We now ask at which strain along [0001] under uniaxial stress the volume per atom of GaAlAs2 (R3m) reaches 22.32 Å³, to within 0.03 Å³, and we answer this with calculations using GFN1-xTB in tblite 0.8.0. We should keep in mind that runs are possible only at -4.5, -3, -1.5 and 0 %.

At 0 %, the first calculation gives a value of 22.82 Å³. To correct a value that is too high, we use the fact that stretching a crystal usually gives it more volume. It points to -1.5 % as the next setting, for which we find 22.65 Å³. By a linear estimate from the last two runs, the target should lie at about -4.4 %. The run at -4.5 %, the nearest setting available, gives 22.32 Å³. The result therefore lies close enough to the target of 22.32 Å³, and we stop after three runs.